### Tuning the density of AlGa3P4 (Amm2) by pressure

The density of AlGa3P4 (Amm2) should reach 3.917 g/cm³ within 0.010 g/cm³. The pressure is varied to find the point. Method: PBEsol, program: ABINIT. The choice is limited to 0, 1.5, 3, 4.5 and 6 GPa. Runs at other settings are not possible.

Run 1, at 1.5 GPa: 3.751 g/cm³. The value so far is too low. It is known that pressure raises the density. So the next setting is 3 GPa. It gives 3.811 g/cm³. Drawing a straight line through the two latest runs points to about 5.6 GPa. So the next run is at 6 GPa, which gives 3.922 g/cm³. The target was 3.917 g/cm³. This result is within the tolerance. No further runs are needed.